In this exercise, we search 13 crystals that contain aluminium for one with a band gap of 1.12 eV, to within 0.20 eV. Each candidate is calculated separately with LDA in CP2K 2026.2. The atomic positions and cell shapes were relaxed with PBE first.

The table below lists the mean atomic mass of each candidate, which is already known.

| candidate | mean atomic mass (u) |
|---|---|
| Ti4AlInN2 (P-6m2) | 45 |
| AlGaIn3Sb5 (Cm) | 105 |
| KAlMo2O8 (P-3m1) | 32 |
| Sc2AlN3 (C2/m) | 26 |
| Al3GaO6 (R32) | 25 |
| Mn2Al4NiHg (Pmmm) | 60 |
| Al2Ga3P5 (I-4m2) | 42 |
| ScAl3In4N8 (Cm) | 44 |
| AlInCu2O4 (P3m1) | 42 |
| RbAlSiO4 (P6_3) | 29 |
| RbAlCuN2 (P-4m2) | 41 |
| Zr4AlGaC2 (P-6m2) | 61 |
| LaYAl2O6 (P4/mmm) | 38 |

Earlier results tell us something useful here: among crystals that contain aluminium, the band gap is mostly smaller when the mean atomic mass is higher. The choice of candidates follows this trend. For KAlMo2O8, our first candidate, the calculation gives 3.81 eV. Too high. Next is Zr4AlGaC2, whose mean atomic mass is higher, at 61 u. Its result is 0.00 eV. A linear estimate gives a mean atomic mass of about 52 u for the target. The nearest remaining candidate is Ti4AlInN2 (45 u), which gives 0.00 eV. Since we are below the target, we move to a lower mean atomic mass and try LaYAl2O6, with a mean atomic mass of 38 u. This gives 2.91 eV. We need a lower result, which points to a higher mean atomic mass. ScAl3In4N8, with 44 u, gives 0.99 eV. We are within the tolerance now, so the search stops here with this crystal after five runs.